**Which biaxial strain in the (0001) plane gives Si (P6_3/mmc) the right mean nearest-neighbour distance**

So, for Si (P6_3/mmc): which biaxial strain in the (0001) plane brings its mean nearest-neighbour distance to 2.3696 Å, to within 0.0010 Å? We'll work it out with PBEsol, using Quantum ESPRESSO. The runs are limited to 0, +1.5, +3 and +4.5 %, with nothing in between.

We start at 0 % and get 2.3471 Å. We know that stretching a crystal usually moves its atoms apart. With the current value too low, the sensible next step is +3 %, and that gives 2.3735 Å. The target lies between the results at 0 % and +3 %, so we try +1.5 %, which sits between them. It gives 2.3693 Å. So we're within the tolerance, and that ends the search. To hit 2.3696 Å exactly, interpolation between the runs suggests about +1.61 %.